This search looks through 12 crystals of three elements for a mean nearest-neighbour distance of 2.22 Å, within 0.03 Å. I ran PBEsol calculations in VASP for one candidate after another.

For every candidate, the mean atomic mass was known beforehand. It is listed below.

| candidate | mean atomic mass (u) |
|---|---|
| GeSn3C4 (R3m) | 59.6 |
| MnFe2Co (P3m1) | 56.4 |
| TlAuPd2 (P4_2/mmc) | 153.5 |
| La2BiSb3 (Aem2) | 142.0 |
| Si5GeC4 (R3m) | 26.1 |
| CsZnP (P-6m2) | 76.4 |
| GaInP2 (Aem2) | 61.6 |
| MnNiP (P-62m) | 48.2 |
| Al6CuW (P4/mmm) | 51.2 |
| La2Ga3In9 (Cm) | 108.6 |
| MgAg6P4 (P-6m2) | 72.3 |
| Ag2Hg4Pd3 (Fmm2) | 148.6 |

Earlier results for crystals of three elements show that those with a higher mean atomic mass mostly have a larger mean nearest-neighbour distance. I use this to guide the choice.

My first calculation was for La2BiSb3. It gave 3.10 Å. To bring the value down, I picked Si5GeC4, with a lower mean atomic mass (26.1 u), and got 1.94 Å. By a linear estimate from the last two results, the target corresponds to a mean atomic mass near 54.1 u. The closest candidate left is MnFe2Co, at 56.4 u. It gave 2.38 Å. Linear estimate: mean atomic mass of about 45.4 u. Nearest remaining candidate: MnNiP, 48.2 u. Result: 2.23 Å. With this result inside the tolerance, I have found the crystal, after four runs.